The strain along [010] under uniaxial stress is sought at which the band gap of ZnSn5O6 (Pmm2) comes to 0.409 eV (tolerance 0.007 eV). Method: PBE+D3(BJ) in CP2K. Runs can be made at -2, -1, 0, +1 and +2 % only.

Start at +1 %, which gives 0.473 eV. This is too high. To find the direction, a second run at 0 % gives 0.441 eV. The last two runs, joined by a straight line, point to about -1.0 %. At -1 %, the closest available, the result is 0.405 eV. The result is close enough to 0.409 eV, so the search is complete after three runs.

The table below gathers these runs in sequence.

| strain (%) | band gap (eV) |
|---|---|
| 1 | 0.473 |
| 0 | 0.441 |
| -1 | 0.405 |